Searching crystals that contain nitrogen for a given effective electron mass

This search looks for a crystal with an effective electron mass of 0.599 mₑ, within 0.020 mₑ, among 12 crystals that contain nitrogen. The effective electron mass is calculated with LDA in VASP 6.6.1, one candidate at a time. The calculations start from structures that had already been relaxed with PBEsol. The following table lists the band gap of each candidate. These values come from earlier calculations.

```
candidate         band gap (eV)
Si3N4 (P31c)                4.5
Zn6AlGa2BN8 (P1)            0.9
SiGe2CN4O2 (P1)             3.6
AlIn2B3N6 (P31m)            2.0
Sn3N4 (P31c)                0.3
ScInN2 (P-3m1)              0.6
ZrSi4GeN8 (Pm)              2.5
Si3GeSeN4O (P1)             3.5
YSc2In2N5 (P-1)             1.4
ScInN2 (P-4m2)              1.3
ScInN2 (P2/m)               1.5
Zn3GaBN4 (Cc)               0.8
```

Earlier results for crystals that contain nitrogen show that those with a larger band gap mostly have a larger effective electron mass. This guides the choice of candidates.

The first candidate is AlIn2B3N6. Its effective electron mass comes out as 0.326 mₑ. This result is too low. The next candidate therefore has a larger band gap. It is SiGe2CN4O2, with a band gap of 3.6 eV. Its result is 0.600 mₑ. This is the crystal the search was looking for. It was found after two runs.